### Tuning the mean nearest-neighbour distance of CoCuAg (P3m1) by biaxial strain in the (0001) plane

For CoCuAg (P3m1), we need the biaxial strain in the (0001) plane at which its mean nearest-neighbour distance comes to 2.512 Å within 0.002 Å. We find it with PBEsol runs in VASP. Any run has to use one of -4.5, -3, -1.5 and 0 %.

A first run at -4.5 % returns 2.501 Å. It is known that stretching a crystal usually moves its atoms apart. As the current value is too low, the search moves to -3 % and obtains 2.512 Å. The target of 2.512 Å is thus met within the tolerance after two runs.